**How share of S replaced by Se controls the mean nearest-neighbour distance of BiSbS3 (single layer)**

For BiSbS3 (single layer), the mean nearest-neighbour distance depends on share of S replaced by Se. Which value gives 2.7782 Å, within 0.0050 Å? MACE-MPA-0 calculations in MACE 0.3.16 decide. For this search, the available settings are 0, 33.3, 50, 83.3 and 100 %. Values in between cannot be calculated.

First try: 50 %. This gives 2.7893 Å. The result is too high. One run says nothing about direction. So 83.3 % is tried. The result is 2.8496 Å. This step made things worse. A run on the other side, at 33.3 %, gives 2.7777 Å. At 33.3 %, the result of 2.7777 Å meets the target. In total, three runs were made. Exactly 2.7782 Å lies at about 34.0 %, interpolated between runs.

The table below lists every run described above, in the order in which it was made.

```
share replaced (%)	mean nearest-neighbour distance (Å)
50	2.7893
83.3	2.8496
33.3	2.7777
```